This entry documents a search for the pressure at which InNi2 (P6_3/mmc) attains a mean nearest-neighbour distance of 2.5101 Å (tolerance 0.0040 Å), using MACE-MPA-0 in MACE 0.3.16. Results exist for the settings 0, 4, 8, 12 and 16 GPa only. Intermediate settings were not computed.

At 0 GPa, the initial calculation yields 2.5366 Å. As pressure usually brings the atoms closer together, and the value obtained so far was too high, the search continued with 4 GPa. The result was 2.5126 Å. The search therefore ends, having required two runs in total.